## Finding the strain along [001] under uniaxial stress at which Sc2TaNbO8 (P2) reaches a target minimum direct gap

Problem: for Sc2TaNbO8 (P2), which strain along [001] under uniaxial stress brings the minimum direct gap to 3.780 eV within 0.005 eV? Each trial is a revTPSS calculation in VASP 6.6.1. The structures had been relaxed beforehand with a different method, r2SCAN. Only the settings -2.25, -1.5, -0.75 and 0 % can be used for runs.

At -0.75 %, the first run gives 3.813 eV. One run above the target fixes no direction, so a second is made at -1.5 %, giving 3.845 eV. The last two runs, joined by a straight line, meet the target at about +0.02 %. At 0 %, the nearest setting, the result is 3.779 eV. This matches 3.780 eV within the tolerance, which ends the search.

The complete sequence of runs is given in the table that follows.

```
strain (%)	minimum direct gap (eV)
-0.75	3.813
-1.5	3.845
0	3.779
```